# Search among lithium vacancies for a wanted defect formation energy

Among 11 lithium vacancies, we looked for a crystal with a defect formation energy of 3.830 eV, within 0.200 eV. Each candidate was calculated separately with PBEsol in VASP.

For each candidate, the outward shift of the neighbours was available from previous calculations. These values are listed here.

```
candidate  crystal structure                                                                 defect  mean outward shift of neighbours (Å)
Li2NbSbO6                R-3                                           Li vacancy, cell of 39 atoms                                  0.10
LiInO2              I4_1/amd  Li vacancy, +1.2% biaxial strain in the (001) plane, cell of 31 atoms                                  0.12
LiInAg2              Heusler                                           Li vacancy, cell of 31 atoms                                 −0.04
LiC                     Immm  Li vacancy, −1.2% biaxial strain in the (001) plane, cell of 31 atoms                                  0.10
Li2AlAg                F-43m                   Li vacancy (next to 4 Ag and 4 Li), cell of 31 atoms                                 −0.12
LiH2N                    I-4                             Li vacancy (4-fold site), cell of 31 atoms                                  0.13
Li2O                    R-3m  Li vacancy, +1.6% biaxial strain in the (111) plane, cell of 23 atoms                                  0.09
Li2CdSiO4               C2/m  Li vacancy, −2.4% biaxial strain in the (001) plane, cell of 23 atoms                                  0.04
LiRh                 WC type                                           Li vacancy, cell of 35 atoms                                 −0.05
LiNO3                   R-3c                                           Li vacancy, cell of 39 atoms                                  0.10
LiTaO3                   R-3                                           Li vacancy, cell of 39 atoms                                  0.09
```

Earlier results for lithium vacancies showed that those with a larger outward shift of the neighbours mostly had a higher defect formation energy, and this guided the choice of candidates.

The calculation for the first candidate, the Li vacancy in LiInAg2, gave 1.555 eV. With the result too low, we chose the Li vacancy in Li2O, whose outward shift of the neighbours of 0.09 Å was larger. Its calculation gave 0.882 eV. With the Li vacancy in Li2O, the result moved away from the target although the rule of thumb suggested otherwise, so the outward shift of the neighbours was not the only factor at work. The search continued. Since the value was too low, the next candidate had a larger outward shift of the neighbours. This was the Li vacancy in LiH2N, with an outward shift of the neighbours of 0.13 Å, and it gave 3.639 eV. This crystal met the requirement, and no further candidates were checked.